**Volume per atom across crystals of space group P6/mmm that contain phosphorus**

The aim is a volume per atom of 17.81 Å³, within 0.70 Å³, among 11 crystals of space group P6/mmm that contain phosphorus. Each candidate gets its own PBE calculation in VASP. Known mean atomic mass for all candidates:

```
candidate,mean atomic mass (u)
Al3BP2,25.62
Si4P,28.66
GeSnP6,47.15
Li3NbP2,29.28
Al3Sb2P,59.24
Ge2BiP3,74.53
BP4,26.94
Sc3BP2,34.60
GaIn3P2,79.36
Sc2BP3,32.27
ZrP2,51.06
```

Guiding the choice: in earlier results for crystals of space group P6/mmm that contain phosphorus, those with a higher mean atomic mass mostly had a larger volume per atom.

The search starts with Si4P, whose volume per atom comes out at 22.64 Å³. Too high. Next is Al3BP2, which has a lower mean atomic mass (25.62 u), giving 18.05 Å³. Close enough to 17.81 Å³. This crystal is the one, found after two runs.